**AlGaAg2Se4 (I-4): steering its in-plane stress with the biaxial strain in the (001) plane**

We look for the biaxial strain in the (001) plane that gives AlGaAg2Se4 (I-4) an in-plane stress of 0.8 GPa, within 0.1 GPa, using PET-MAD-S 1.6 calculations in UPET 0.3.1. The available runs cover -1.6, -0.8, +0.8 and +1.6 % and nothing in between.

Starting from −0.8 %, the calculation gives −0.4 GPa.

It is known that more stretching needs more tensile stress. With the current value too low, the search moves to +1.6 % and obtains 0.8 GPa.

The value meets the target of 0.8 GPa within the tolerance. The search is complete after two runs.